Screening crystals of space group P3m1 that contain nitrogen for a given formation energy

To find which of 13 crystals of space group P3m1 that contain nitrogen has a formation energy of −0.453 eV/atom within 0.050 eV/atom, I calculated the candidates one by one with PBEsol in VASP. Each candidate's volume per atom was already available from earlier calculations. I list them here.

| candidate | volume per atom (Å³) |
|---|---|
| LuCuBrN | 17.704 |
| ScTiN2 | 10.138 |
| Sc2GaBN4 | 11.583 |
| ZrNb4VN6 | 10.362 |
| Ta4WCN4 | 10.652 |
| W5MoN6 | 11.580 |
| Ti2Nb3WN6 | 10.010 |
| TiNbWN3 | 9.920 |
| GaInN2 | 13.395 |
| HfTaVN3 | 10.121 |
| YScIn2N4 | 15.526 |
| ZrMoCN | 11.348 |
| Al2In2Sb2PN | 24.415 |

In earlier results for crystals of space group P3m1 that contain nitrogen, the ones whose volume per atom is larger mostly have a formation energy that is higher. This trend, which I apply only within crystals of space group P3m1 that contain nitrogen, guided the choice.

For the first candidate, ZrNb4VN6, the calculation gives −1.317 eV/atom. Since the result falls short of the target, the next candidate has a larger volume per atom. I took LuCuBrN (17.704 Å³) and obtained −1.050 eV/atom. The value is below the target. Moving to a larger volume per atom, I calculated Al2In2Sb2PN, whose volume per atom is 24.415 Å³, and found −0.051 eV/atom. Based on the results so far and the rule that guided the search, the crystal I was looking for should have a volume per atom between 17.704 Å³ and 24.415 Å³. None of the candidates I had not yet tried falls in that range, so I ended the search after three runs. The closest result was that of Al2In2Sb2PN, with −0.051 eV/atom.